To establish the pressure at which the band gap of Ba2SrZr2SnO9 (P3m1) equaled 4.14 eV to within 0.01 eV, a series of PBE calculations was run in VASP. Only the settings 0, 4, 8, 12 and 16 GPa were available for the calculations.

The search began at 0 GPa, which gave 3.88 eV. Since the opening run at an outermost setting fell short of the target, the search continued on the one remaining side, with 4 GPa, which yielded 3.95 eV.

A linear estimate from the last two runs placed the target near 14.9 GPa. The run at 16 GPa, the closest available setting, yielded 4.14 eV. This met the target of 4.14 eV within the tolerance, completing the search after three runs.